At what biaxial strain in its plane does the ionisation energy of Sn4TeSe3 (single layer) come to 4.284 eV, within a tolerance of 0.020 eV? This is settled by calculations at the PBEsol level in VASP. Calculations are, however, available only at 0, +0.75, +1.5 and +2.25 %, so the answer must be drawn from these settings alone.

At 0 %, the calculation yields 4.064 eV. +1.5 % is taken next, because the first run, made at the outermost setting, returned a value that was too low and so left only one direction open. The value at +1.5 % is 4.293 eV. The result lies within the tolerance, so no further runs are needed.